# Finding the biaxial strain in the (110) plane that gives HfPtGe (half-Heusler) a target density

We look for the biaxial strain in the (110) plane that brings the density of HfPtGe (half-Heusler) to 12.64 g/cm³, allowing a deviation of 0.02 g/cm³. Each run uses MACE-MPA-0 in MACE. We are restricted to runs at -1, 0, +1 and +2 %.

We start at +2 %. The result is 12.38 g/cm³. The value so far is too low. Since stretching a crystal usually lowers its density, the next setting to try is 0 %, which gives 12.63 g/cm³. The search is therefore complete after two runs, with the result within the tolerance.